### Density of Ba2ZrTiO6 (Fm-3m) as a function of biaxial strain in the (001) plane

At which biaxial strain in the (001) plane does the density of Ba2ZrTiO6 (Fm-3m) come to 6.176 g/cm³, within 0.007 g/cm³? Calculations with PBEsol in VASP 6.6.1 give the answer. Keep in mind that runs exist for 0, +0.5, +1 and +1.5 % only.

The first run, at 0 %, gives 6.264 g/cm³. Given that the value is too high and that stretching a crystal usually lowers its density, the appropriate next setting is +0.5 %. It yields 6.220 g/cm³. A straight line through the last two runs reaches the target at about +1.00 %. The nearest setting available is +1 %, which gives 6.176 g/cm³. Since this is within the tolerance, the search is complete.